I looked for the biaxial strain in the (001) plane at which SrCuO2 (Cmcm) has a mean nearest-neighbour distance of 2.054 Å, allowing 0.001 Å either way, using PBE in CP2K. As it stands, we can compute results at -1.5, -1, -0.5 and 0 % and at no other settings.

The calculation at 0 %, the first of the series, gave 2.062 Å. It is known that stretching a crystal usually moves its atoms apart. As the value was too high, the next run used -1 %, and the result was 2.044 Å. On a straight line through the two latest runs, the target falls at about -0.44 %. The run at -0.5 %, the closest available, gave 2.053 Å. As this is within the tolerance, no further runs were needed. The search took three runs in total.

The runs described above are listed below in the order in which they were made.

\begin{tabular}{lr}
\hline
strain (\%) & mean nearest-neighbour distance (Å) \\
\hline
0 & 2.062 \\
-1 & 2.044 \\
-0.5 & 2.053 \\
\hline
\end{tabular}